For MnB (Pnma), I searched for the pressure that sets its lattice parameter a to 5.3531 Å, within 0.0020 Å, using PBEsol in Quantum ESPRESSO 7.5. Only the following settings could be computed: 0, 1.5, 3 and 4.5 GPa.

I started at 0 GPa and got 5.3655 Å. So far the value was too high. It is well established that pressure usually shortens the lattice parameters, so the next setting to try was 1.5 GPa, and it gave 5.3542 Å. That result lies within the tolerance, so two runs were all it took.